Target: a band gap of 7.200 eV for RbKCa2F6 (Fm-3m), within 0.006 eV. To get there, the strain along [001] under uniaxial stress is changed and each run is calculated in GPAW with r2SCAN. Runs can be done only at 0, +1, +2 and +3 %.

First run at 0 %: 7.237 eV. Too high on the first run, which already used an extreme setting. The remaining choices all lie on one side. Trying +1 %: 7.201 eV. Target reached, and the search ends after two runs.